The share of As replaced by P is sought at which the mean nearest-neighbour distance of Al3Ga2InAs6 (Cm) comes to 2.3882 Å, within 0.0030 Å. The mean nearest-neighbour distance is calculated with PBEsol in VASP 6.6.1. The admissible settings are 0, 16.7, 66.7, 83.3 and 100 %, and no others.

First result, at 0 %, is 2.4639 Å. Since the first run already sat at an end of the range and came out too high, every remaining candidate lies on one side of it. Next: 16.7 %. Result: 2.4380 Å.

The last two runs, joined by a straight line, put the target near 49 %. Run at 66.7 %, the closest available: 2.3896 Å. The result lies within the tolerance around the target 2.3882 Å. The search stops after three runs.